Using PET-OMat-S in UPET 0.3.1, we calculate the bulk modulus of 14 crystals of space group I-42m that contain sulfur one at a time until one comes to 67 GPa, within 1 GPa. For each candidate, the formation energy is available from previous calculations and is listed below.

<table>
<tr><th>candidate</th><th>formation energy (eV/atom)</th></tr>
<tr><td>Mg2InCuS4</td><td>-0.9465</td></tr>
<tr><td>InCd2CuS4</td><td>-0.5616</td></tr>
<tr><td>Li2Cu2WS4</td><td>-0.4610</td></tr>
<tr><td>NaAg2PS4</td><td>-0.4431</td></tr>
<tr><td>Zn2InCuS4</td><td>-0.6537</td></tr>
<tr><td>Zn2AlAgS4</td><td>-0.7868</td></tr>
<tr><td>TiCdCu2S4</td><td>-0.7085</td></tr>
<tr><td>Mg2AlCuS4</td><td>-1.1103</td></tr>
<tr><td>MgCd2HgS4</td><td>-0.7066</td></tr>
<tr><td>Na2FeSnS4</td><td>-0.6605</td></tr>
<tr><td>MgCu2SiS4</td><td>-0.7150</td></tr>
<tr><td>Li2Cu2SnS4</td><td>-0.5013</td></tr>
<tr><td>Li2Cu2MoS4</td><td>-0.5531</td></tr>
<tr><td>NaAlHg2S4</td><td>-0.6680</td></tr>
</table>

Within crystals of space group I-42m that contain sulfur, earlier results show the formation energies and bulk moduli mostly moving in opposite directions, with a higher formation energy usually meaning a lower bulk modulus. This is what guides our choice.

The first candidate is TiCdCu2S4, and its bulk modulus comes out as 72 GPa. Too high, so we move to a higher formation energy and try Zn2InCuS4 (-0.6537 eV/atom). Its result is 67 GPa. So this is the crystal in question, and no further candidates need to be checked.